One of 12 crystals with the half-Heusler structure is wanted with a formation energy of 0.44 eV/atom, within 0.05 eV/atom. Candidates are calculated one at a time with PBEsol, using Quantum ESPRESSO.

For every candidate, the mean nearest-neighbour distance is known from previous calculations, as the following table shows.

```
candidate  mean nearest-neighbour distance (Å)
TaTlPt                                   2.704
NiCuPt                                   2.401
HfGaAu                                   2.681
NbRuBi                                   2.702
ZnAgN                                    2.336
PtSiC                                    2.347
PdSiC                                    2.334
VNiSi                                    2.347
LiTlC                                    2.390
NbRuAs                                   2.556
NiSiC                                    2.167
HfInAu                                   2.767
```

Among crystals with the half-Heusler structure, the mean nearest-neighbour distance and the formation energy tend to move in opposite directions in earlier results, so a larger mean nearest-neighbour distance points to a lower formation energy. This helps decide where to look. The first candidate is NiSiC, and its formation energy comes out at 0.81 eV/atom. Being too high, the result points towards a larger mean nearest-neighbour distance, so PdSiC is tried next. Its mean nearest-neighbour distance is 2.334 Å, and it yields 1.09 eV/atom. Contrary to the rule of thumb, PdSiC lands further from the target, a reminder that the mean nearest-neighbour distance does not tell the whole story. The search continues from here. Since the value is above the target, the search moves to a crystal with a larger mean nearest-neighbour distance, namely NbRuAs (2.556 Å), which gives -0.48 eV/atom. Following a straight line through the last two points leads to a mean nearest-neighbour distance of about 2.426 Å. The best match left is NiCuPt, with 2.401 Å, and the calculation returns 0.44 eV/atom. With that, the target of 0.44 eV/atom is met within the tolerance, and the search has found its crystal after four runs.